At which biaxial strain in the (001) plane does ZnPbP2 (I-42d) reach a density of 5.74 g/cm³, within 0.01 g/cm³? We answer that by running PET-OMat-S+D3(BJ) calculations in UPET 0.3.1. We can only run it at 0, +1, +2 and +3 %, so those are the settings to pick from.

At +2 %, the result is 5.79 g/cm³. So far the result is too high. The physics helps here: stretching a crystal usually lowers its density. Following that, we pick +3 %, which comes out at 5.74 g/cm³. This result meets the target within the tolerance, and with two runs made, we're finished.